# Tuning Na2Te (antifluorite) to a target bulk modulus by way of the pressure

The question is at which pressure the bulk modulus of Na2Te (antifluorite) comes to 28 GPa, within 1 GPa. It is settled by PBEsol calculations run in Quantum ESPRESSO. We can run at 0, 2, 4 and 6 GPa, nothing in between.

First run at 6 GPa gives 44 GPa.

The first run used an extreme setting and gave a value that is too high, so only settings on one side remain. Next is 4 GPa, which gives 36 GPa.

The last two runs give a linear estimate of about 2.0 GPa. Nearest available: 2 GPa, with 28 GPa.

The search ends with this run, as the result lies within the tolerance.